Searching crystals of space group P-42m that contain arsenic for a chosen density

We search 10 crystals of space group P-42m that contain arsenic for a density of 4.9 g/cm³, within 0.1 g/cm³. Candidates are calculated one by one with MACE-MPA-0 in MACE. The candidates and their known mean atomic mass are as follows.

| candidate | mean atomic mass (u) |
|---|---|
| AlGaB2As4 | 52.3 |
| B4Sb2AsP | 49.1 |
| Mg7MnAs4 | 43.7 |
| Li7MnAs4 | 33.6 |
| Ga5InAs2N8 | 45.3 |
| AlGaIn2As4 | 78.3 |
| Al2GaBAs4 | 54.3 |
| Al4SbAsP2 | 45.8 |
| Cu3AsSe2S2 | 61.0 |
| MnAg7As4 | 92.5 |

In crystals of space group P-42m that contain arsenic, a higher mean atomic mass tends to come with a higher density. Earlier results show this, and it steers the next pick.

First comes Al2GaBAs4, with a result of 4.3 g/cm³. This lies below the target. We move to a higher mean atomic mass and pick Cu3AsSe2S2 (61.0 u). It gives 5.0 g/cm³. This crystal fits. No further candidate is needed.